This search determines the share of S replaced by Te that gives Ga2SeS (single layer) a mean nearest-neighbour distance of 2.44 Å within 0.01 Å. Each run is a MACE-MPA-0+D3(BJ) calculation in MACE. No runs can be made at settings other than 0, 33.3, 66.7 and 100 %.

The initial run is at 100 %. It gives 2.52 Å. The first run used the setting at one end of the range. Its value was too high. Only settings on one side are left, so 66.7 % is next. It gives 2.46 Å. The change was in the right direction but too small. A run further on, at 0 %, gives 2.41 Å. From a straight line through the two latest points, the target lies at about 40 %. At 33.3 %, the nearest setting, the result is 2.44 Å. The result lies close enough to the target of 2.44 Å, so no further run is needed.